## Determination of the share of P replaced by As at which MgP4 (P2_1/c) attains a specified refractive index at 589 nm

The refractive index at 589 nm of MgP4 (P2_1/c) is to be brought to 3.51, within 0.04, by adjusting the share of P replaced by As. Each run is an r2SCAN (shifted to the r2SCANh gap) calculation in VASP. The settings open to calculation are restricted to 0, 12.5, 50, 75 and 100 %.

A first run at 50 % gives 3.60. This is too high, and a single run cannot show which way to move, so a second run is made at 75 %. It gives 3.78.

The previous step led away from the target. Reversing direction, a run at 12.5 % yields 3.40. The search ends without a setting within the tolerance. Neighbouring settings 12.5 % and 50 % give results on either side of 3.51. Of these, 50 % is closer, with 3.60. Interpolating linearly places the target at about 33 %.

The complete sequence of runs is tabulated below.

| share replaced (%) | refractive index at 589 nm |
|---|---|
| 50 | 3.60 |
| 75 | 3.78 |
| 12.5 | 3.40 |